**Search among crystals of space group P4/nmm for a target Young's modulus**

A search was made among 14 crystals of space group P4/nmm for a Young's modulus of 153.3 GPa, within 10.0 GPa, with each candidate calculated in turn using PET-OMat-S in UPET 0.3.1. Previously calculated values of the mean nearest-neighbour distance for the candidates were as follows.

| candidate | mean nearest-neighbour distance (Å) |
|---|---|
| FeCoPtMo | 2.63 |
| MnZnGe | 2.53 |
| NaHgSb | 3.09 |
| NbMoN | 2.17 |
| CoCu4Ag2Rh | 2.62 |
| RbLiSe | 2.94 |
| ZrAg | 2.92 |
| NaSrP | 2.82 |
| HfNbN | 2.19 |
| LaAgSb2 | 3.06 |
| ThSbTe | 3.24 |
| ScTiSi | 2.73 |
| RuWN | 2.30 |
| SrCoAgAs2 | 2.62 |

For crystals of space group P4/nmm, previous results indicated that the mean nearest-neighbour distance and the Young's modulus mostly moved in opposite directions, those with a larger mean nearest-neighbour distance having a lower Young's modulus. This informed the selection. The first candidate was NaSrP, whose Young's modulus came out as 29.5 GPa. Being too low, the result led to the choice of MnZnGe, a crystal with a smaller mean nearest-neighbour distance of 2.53 Å, which yielded 131.1 GPa. To raise the result, a candidate with a smaller mean nearest-neighbour distance was selected, namely RuWN (2.30 Å). It gave 365.5 GPa. The search ended without a match. The results so far, together with the rule that guided the search, placed the mean nearest-neighbour distance of the wanted crystal between 2.30 Å and 2.53 Å, but none of the untried candidates had a mean nearest-neighbour distance in that range. The closest result was that of MnZnGe, at 131.1 GPa.